For In2O3 (R-3c), the effective electron mass should reach 0.20 mₑ, give or take 0.01 mₑ. The setting varied is the share of In replaced by Al, and each run uses PBEsol+D3 in SIESTA. The structures used here come from an earlier relaxation with r2SCAN. Runs are available only at the following settings: 0, 25, 50, 75 and 100 %.

A first run at 100 % yields 0.38 mₑ. A first run at the edge of the range gave too high a value. There is nothing further out to try, so the search moves inward to 75 %, which yields 0.36 mₑ. The direction was right, but the step was too small. At 25 %, further along, the result is 0.20 mₑ. The result lies within the tolerance, and the search is finished.